This search looks for the biaxial strain in the (0001) plane that gives Rb4TiPtF12 (P-3m1) a density of 4.70 g/cm³, within 0.01 g/cm³. All runs use PET-MAD-S 1.6 in UPET. The available settings are -2.4, -1.6, -0.8 and 0 %. No others can be run.

The first run is at −2.4 %. It gives 4.78 g/cm³.

Current value: too high. Since stretching a crystal usually lowers its density, the search moves toward −0.8 %. The run at −0.8 % gives 4.70 g/cm³. The target was 4.70 g/cm³. This result is within the tolerance. No further runs are needed.